Finding the biaxial strain in the (0001) plane that gives Al3Ni (R-3m) a target density

We determine the biaxial strain in the (0001) plane at which Al3Ni (R-3m) has a density of 4.204 g/cm³. The tolerance is 0.007 g/cm³. Calculations use LDA as implemented in CP2K 2026.2. Calculations are available only at -1.5, -0.75, 0, +0.75 and +1.5 %.

We start at 0 %. This gives 4.256 g/cm³. The current result is too high. It is known that stretching a crystal usually lowers its density. This points to +1.5 %, which yields 4.183 g/cm³. Fitting a straight line to the last two points gives roughly +1.07 %. The nearest setting we can use is +0.75 %. It returns 4.219 g/cm³. Between +0.75 % and +1.5 %, two neighbouring settings, the result passes the target of 4.204 g/cm³. Both results lie outside the tolerance. With 4.219 g/cm³, +0.75 % is the closer of the two. The target would be reached at roughly +1.06 % on a straight line.